### Screening crystals of space group R32 for a target formation energy

Aim: find among 9 crystals of space group R32 one whose formation energy is -2.531 eV/atom, within 0.100 eV/atom. Candidates are run one by one with PBEsol in GPAW. Values of volume per atom already calculated for the candidates:

```json
[
  {"candidate": "CaHfAl2O6", "volume per atom (Å³)": 9.8},
  {"candidate": "Ta3Nb3Pb2", "volume per atom (Å³)": 18.7},
  {"candidate": "Cu5As", "volume per atom (Å³)": 12.3},
  {"candidate": "Ta3Nb3Si2", "volume per atom (Å³)": 16.3},
  {"candidate": "SrAl2SnO6", "volume per atom (Å³)": 10.5},
  {"candidate": "Pb5P", "volume per atom (Å³)": 27.2},
  {"candidate": "Ta3Nb3Sn2", "volume per atom (Å³)": 18.2},
  {"candidate": "Ta3Nb3Ge2", "volume per atom (Å³)": 16.7},
  {"candidate": "SrTiAl2O6", "volume per atom (Å³)": 10.1}
]
```

The choice is steered by earlier results for crystals of space group R32, in which volume per atom and formation energy mostly rise together, a larger volume per atom going with a higher formation energy.

We begin with SrTiAl2O6. Its formation energy is calculated as -2.863 eV/atom.

Below target, hence a candidate with a larger volume per atom: Cu5As, with 12.3 Å³, giving 0.032 eV/atom.

A straight line through the last two results puts the target at a volume per atom of about 10.4 Å³. Of those left, SrAl2SnO6 (10.5 Å³) is nearest, and it gives -2.512 eV/atom.

This crystal is the one sought, and the search ends.